This part of the data set asks at which share of N replaced by C the distance to the site's neighbours of TaNbAl2N4O2 (P1) reaches 1.9609 Å, within 0.0020 Å. The answer comes from calculations with SevenNet-0 in SevenNet. Within this data set, results can only be looked up at 0, 6.25, 12.5 and 25 %.

At 25 %, the first calculation gives 1.9763 Å. The first run used a setting at one end of the available range, and its value came out too high. Only settings on one side of it remain, so the next run uses 12.5 %. It gives 1.9615 Å. This is within the tolerance, and the search ends after two runs.